Biaxial strain in the (0001) plane required for a given density of Cd8Te3Se5 (P3m1)

At which biaxial strain in the (0001) plane does Cd8Te3Se5 (P3m1) attain a density of 5.467 g/cm³, within 0.010 g/cm³? The question was addressed by a series of PET-OMat-S calculations in UPET 0.3.1. Calculations are available only at -3, -2, -1 and 0 %.

At 0 %, the first calculation yielded 5.397 g/cm³. Because stretching a crystal usually lowers its density, a result that is too low indicates on which side the next setting lies. -2 % was therefore run, giving 5.529 g/cm³. Joining the last two results by a straight line puts the target at roughly -1.1 %. At -1 %, the nearest available setting, the result was 5.462 g/cm³. The required value of 5.467 g/cm³ is reproduced within the tolerance. No further settings were tried.